Here the goal is a density of states near the Fermi level of 0.62 states/eV per atom for HfTi2WSi4 (Pm), within 0.01 states/eV per atom, and the setting to vary is strain along [010] under uniaxial stress. All runs use PBE in CP2K 2026.2. The crystal structures had been relaxed with PBEsol before these calculations. Keep in mind that calculations could only be done for -1, 0, +1 and +2 %.

At 0 %, the first calculation comes out at 0.54 states/eV per atom. The result falls short, but one point can't tell which way to move. At −1 %, the second run gives 0.52 states/eV per atom. Moving that way didn't help, so the run goes to +2 % instead. It gives 0.62 states/eV per atom. That is within tolerance of the target, so the search stops here.